The task: find which of 14 crystals that contain niobium reaches a formation energy of −2.0889 eV/atom, within 0.1000 eV/atom, calculating one candidate at a time with LDA in VASP 6.6.1.

For all candidates the mean atomic mass is known beforehand:

| candidate | mean atomic mass (u) |
|---|---|
| NbInPb2O6 (Amm2) | 71.81 |
| Cs2TaNbO6 (P4/mmm) | 63.57 |
| NbRe2 (CdI2 type) | 155.11 |
| Ta3NbW2C6 (P-62m) | 89.63 |
| NaTaNbCuO6 (R3) | 45.64 |
| NbSi2 (P6_222) | 49.69 |
| TaNbN2 (Pmm2) | 75.47 |
| HfTaNb2N4 (P2/m) | 75.16 |
| NbV (CsCl type) | 71.92 |
| ZrNbN2 (P4/mmm) | 53.04 |
| ZrNbO4 (P-4m2) | 41.35 |
| TiNbCN (I4_1md) | 41.70 |
| SrLi2TaNbO7 (I4mm) | 40.61 |
| Sr4Ti2NbSnO12 (I4/mmm) | 42.49 |

Among crystals that contain niobium, a higher mean atomic mass mostly goes with a higher formation energy, according to earlier results. The search uses this.

The first candidate is Ta3NbW2C6, with a formation energy of −0.2260 eV/atom.

This is above the target. A candidate with a lower mean atomic mass should help, and Sr4Ti2NbSnO12 has one, at 42.49 u. Its result is −3.2662 eV/atom.

A linear estimate from the last two results points to a mean atomic mass of about 60.74 u. The nearest remaining candidate is Cs2TaNbO6, at 63.57 u, which gives −2.7799 eV/atom.

The value is too low, so TaNbN2 is tried next for its higher mean atomic mass of 75.47 u. It gives −1.5786 eV/atom.

Linear estimate from the last two results: a mean atomic mass of about 70.42 u. Next is NbInPb2O6, nearest at 71.81 u, giving −2.1196 eV/atom.

Being close enough to −2.0889 eV/atom, this crystal ends the search.